We look for the strain along [111] under uniaxial stress at which BeS (zinc blende) has a transverse strain of −0.437 %. A deviation of up to 0.050 % is accepted. Each run is a PBE calculation with GPAW. Only the settings -3, -1.5, +1.5 and +3 % are available for runs.

Run 1 is at −1.5 % and gives 0.252 %. The search stands at a value that is too high. It is known that a crystal that is stretched in one direction usually shrinks across it. Following that, the next setting is +3 %. It gives −0.446 %.

This value is close enough to the target of −0.437 %. The search took two runs. For exactly −0.437 %, interpolation gives a setting of about +2.94 %.